At which biaxial strain in the (001) plane does the density of BaTiO3 (Amm2) reach 5.972 g/cm³, within 0.010 g/cm³? We answer this with PBE calculations in ABINIT. The setting must come from the list -3, -2, -1 and 0 %, as these are the only values at which a run is possible.

We start the search at 0 %, which gives 5.806 g/cm³. So far the value is too low. Given that stretching a crystal usually lowers its density, the search turns to -2 %, where the calculation yields 5.976 g/cm³. With this value inside the tolerance, the search stops. It takes two runs in all. Interpolation places the setting for exactly 5.972 g/cm³ at about -1.95 %.